The task is to find, among 11 films that contain strontium, one with a surface energy of 1.331 J/m² within 0.030 J/m². Each candidate is calculated in turn with PET-MAD-S 1.6+D3(BJ) in UPET. Earlier calculations give the following values of mean nearest-neighbour distance for the candidates.

\begin{tabular}{lrrr}
\hline
candidate & crystal structure & film & mean nearest-neighbour distance (Å) \\
\hline
SrIn2P2(11-20) & P6\_3/mmc & 6.2 Å & 2.603 \\
BaSrBi(100) & Imm2 & 5.1 Å & 3.418 \\
Sr3P4(010) & Fdd2 & 4.3 Å & 2.582 \\
SrHfO3(100) & Pnma & 8.6 Å & 2.103 \\
Sr2ZrTiO6(100) & I4/m & 5.6 Å & 2.014 \\
SrPbF4(11-20) & R-3m & 6.3 Å & 2.443 \\
SrO(110) & rock salt & 3.6 Å & 2.304 \\
BaSrSi4(110) & C222\_1 & 20.0 Å & 2.663 \\
SrSi2(001) & P4\_332 & 4.9 Å & 2.621 \\
Sr2CaF6(11-20) & P-3m1 & 5.9 Å & 2.359 \\
BaSrCl2F2(110) & Imma & 8.6 Å & 2.632 \\
\hline
\end{tabular}

Among films that contain strontium, a larger mean nearest-neighbour distance has mostly gone with a lower surface energy in earlier results, so the search uses this as a guide.

1. First comes SrPbF4(11-20). Its surface energy is 0.614 J/m².
2. Since the value is too low, the search moves to a smaller mean nearest-neighbour distance. The choice is Sr2ZrTiO6(100) (2.014 Å), which gives 1.319 J/m².

Since this result meets the target within the tolerance, this crystal is the answer.